Selecting from crystals of two elements by effective electron mass

The candidates are 14 crystals of two elements. The goal is an effective electron mass of 0.627 mₑ, within 0.020 mₑ. Each candidate is calculated separately with r2SCAN in the unnamed code. For each candidate, the band gap is already known from earlier calculations. The table shows these values.

```
candidate    structure  band gap (eV)
Si13Ge              R3          0.764
HfO2          I4_1/amd          5.025
RuS2              Pa-3          0.897
Ge3C5            P-43m          1.328
Pb3O4         P4_2/mbc          1.526
BP         zinc blende          1.412
PbSe         rock salt          0.665
HfS2            Pca2_1          1.492
SnO2            P6_222          2.616
BaSe         rock salt          2.387
Si7Ge3             R3m          0.742
ZnSe            P6_3mc          1.877
BN         zinc blende          5.003
AlSb       zinc blende          1.510
```

In earlier results for crystals of two elements, the band gap and the effective electron mass mostly rise together. Candidates with a larger band gap are therefore expected to have a larger effective electron mass. This guides the choice.

The search begins with PbSe, which gives an effective electron mass of 0.150 mₑ.

The value falls short of the target. A crystal with a larger band gap is chosen next: BN, at 5.003 eV. It gives 0.376 mₑ.

This result is too low. The next candidate therefore has a larger band gap. It is HfO2, with a band gap of 5.025 eV. Its result is 0.624 mₑ.

The target of 0.627 mₑ is met by this crystal. The search stops after three runs.